### Finding the pressure for a target mean nearest-neighbour distance in Ge13Pb3 (P3m1)

The task is to find the pressure that gives Ge13Pb3 (P3m1) a mean nearest-neighbour distance of 2.5226 Å. The result may differ from the target by 0.0030 Å. Each run uses PBE in the unnamed code. Runs can be carried out at 0, 1, 2 and 4 GPa and at no other settings.

We begin with a run at 0 GPa. This gives 2.5513 Å.
The last value was too high. It is known that pressure usually brings the atoms closer together. We therefore try 2 GPa. With this setting the result is 2.5209 Å.
The result lies within the tolerance. The search took two runs in total.
An interpolation between the runs puts exactly 2.5226 Å at about 1.89 GPa.